### Pressure as a means of adjusting the volume per atom of TiMnO3 (R3c)

We searched for the pressure at which the volume per atom of TiMnO3 (R3c) equals 10.15 Å³ to within 0.03 Å³. All runs used r2SCAN as implemented in VASP. No setting other than 0, 2.5, 5, 7.5 and 10 GPa is accessible to the calculations.

At 0 GPa, the first calculation gave 10.68 Å³.

So far the result is too high. It is known that pressure lowers the volume per atom. The search therefore moves to 5 GPa. There the value is 10.40 Å³.

The last two runs define a straight line that meets the target at roughly 9.5 GPa. The nearest setting we could use was 10 GPa, and it gave 10.16 Å³.

This meets the tolerance. In total, the search required three runs.

The table below lists all runs described above in the order in which they were performed.

```json
[
  {"pressure (GPa)": 0, "volume per atom (Å³)": 10.68},
  {"pressure (GPa)": 5, "volume per atom (Å³)": 10.40},
  {"pressure (GPa)": 10, "volume per atom (Å³)": 10.16}
]
```